Calculations with PBEsol in Quantum ESPRESSO 7.5 are used to find, among 11 crystals that contain nickel, a crystal with a density of states near the Fermi level of 0.93 states/eV per atom, within 0.04 states/eV per atom. The candidates are treated one at a time.

The table below gives the mean atomic mass of the candidates, known before the search begins.

| candidate | structure | mean atomic mass (u) |
|---|---|---|
| Co2NiPt | R3m | 93 |
| La2NiSnO6 | P4/mmm | 55 |
| CoNiIrSi6 | I4mm | 53 |
| Fe2NiRu | P2/m | 68 |
| AlNiCu2 | R3m | 53 |
| NiMo5 | P-6m2 | 90 |
| MnFeCoNi5 | Pmm2 | 58 |
| NiRu2Si6 | Immm | 48 |
| CoNiCu2 | I-4m2 | 61 |
| Co4NiRuGe4 | P4/mmm | 69 |
| Fe2CoNi | I-4m2 | 57 |

As earlier results for crystals that contain nickel show, those with a higher mean atomic mass mostly have a higher density of states near the Fermi level as well, and this relationship informs the order in which candidates are examined.

For La2NiSnO6, the first crystal considered, the density of states near the Fermi level comes out as 0.16 states/eV per atom. To raise the result, a candidate with a higher mean atomic mass is selected, namely Co2NiPt (93 u). It yields 1.03 states/eV per atom. A straight line through the last two results places the target at a mean atomic mass of about 89 u. Of the remaining candidates, NiMo5 comes nearest, with 90 u, and it gives 1.10 states/eV per atom. This departs from the rule of thumb: the result for NiMo5 lies further from the target, so factors other than the mean atomic mass must also play a part. To lower the result, a candidate with a lower mean atomic mass is selected, namely Co4NiRuGe4 (69 u). It yields 0.92 states/eV per atom. The result matches the target of 0.93 states/eV per atom within the tolerance, so this crystal is identified as the one sought.